We need the pressure that brings the lattice parameter c of InN (wurtzite) to 5.7991 Å, within 0.0050 Å. Runs are made with PBE+D3 in SIESTA 5.4.2. The run grid is fixed at 0, 1.5, 3 and 4.5 GPa. Points between these settings cannot be run.

Run 1 at 0 GPa gives 5.8089 Å. The last result was too high. The next step follows because pressure usually shortens the lattice parameters. It is 1.5 GPa, which gives 5.7839 Å. No available setting hits the target. 5.7991 Å lies between the results of the adjacent settings 0 GPa and 1.5 GPa, and both are outside the tolerance. The nearer one is 0 GPa, at 5.8089 Å. A linear estimate places the target at about 0.6 GPa.